Which of 11 crystals of space group R3m has an effective hole mass of 0.83 mₑ, within 0.04 mₑ? I calculate the effective hole mass with PBE in CP2K, one candidate at a time. The geometries used here had been relaxed with PBEsol in advance.

I list below the minimum direct gap of each candidate, as known from earlier calculations.

| candidate | minimum direct gap (eV) |
|---|---|
| Hf2NiPtGe2 | 1.3 |
| AlGa4N5 | 2.0 |
| Al3InAs2P2 | 1.8 |
| Ga4In3P7 | 0.8 |
| MgScGaO4 | 3.3 |
| Zn4Cd3Se3S4 | 0.8 |
| ZrHfPb2O6 | 3.0 |
| ScAlGa2N4 | 2.0 |
| CaHfO2 | 0.7 |
| Al4InSb2As3 | 0.5 |
| ScGaN2 | 2.3 |

For crystals of space group R3m, a larger minimum direct gap has mostly gone with a larger effective hole mass in earlier results, and this guided my choice. My first calculation is for MgScGaO4 and gives 1.44 mₑ. The result is too high. I move to a smaller minimum direct gap and try ScAlGa2N4 (2.0 eV), which gives 0.68 mₑ. From a straight line through the last two points, the target should lie at a minimum direct gap of about 2.3 eV. Among the remaining crystals, ScGaN2 at 2.3 eV is closest. It gives 0.83 mₑ. This is the crystal I was looking for.